The goal is a mean nearest-neighbour distance of 2.099 Å, within 0.001 Å, for Ti5MoN6 (C2/m), and the setting we vary is the strain along [001] under uniaxial stress. All runs use PET-MAD-S 1.6 in UPET 0.3.1. Because runs can only be done at -3.6, -2.4, -1.2 and 0 %, the question has to be settled at one of these settings.

The search begins at 0 %, where the value is 2.107 Å. Our current value is too high. Physics points the way here: stretching a crystal usually moves its atoms apart. Following that, we moved to −1.2 % and obtained 2.103 Å. Drawing a straight line through the last two results puts the target near −2.4 %, so we run at −2.4 %, the closest setting available, and get 2.098 Å. This meets the tolerance, and the search is finished.